To find which of 9 crystals of space group R3 that contain oxygen has a minimum direct gap within 0.2 eV of 7.1 eV, I calculated the candidates in turn with HSE06@PBE, using GPAW. All structures had been relaxed with LDA first, and I used them as they were.

The mean atomic mass is already known for every candidate, and I list it below.

| candidate | mean atomic mass (u) |
|---|---|
| MgZnSn2O6 | 42 |
| Zn4CdSnO6 | 49 |
| Al3GaO6 | 25 |
| GaIn3O6 | 51 |
| AlIn3O6 | 47 |
| SnPbBi2O6 | 84 |
| Ga3InO6 | 42 |
| MgZnSi2O6 | 24 |
| Li2NbBiO6 | 41 |

Earlier results for crystals of space group R3 that contain oxygen show that those with a higher mean atomic mass mostly have a smaller minimum direct gap, so I used that to guide my choice.

The first crystal I calculated was Li2NbBiO6, which gave 3.1 eV.

That was too low. I tried MgZnSi2O6 next, with a mean atomic mass of 24 u, which is lower, and found 7.1 eV.

That makes this the crystal I was after, matching 7.1 eV closely enough.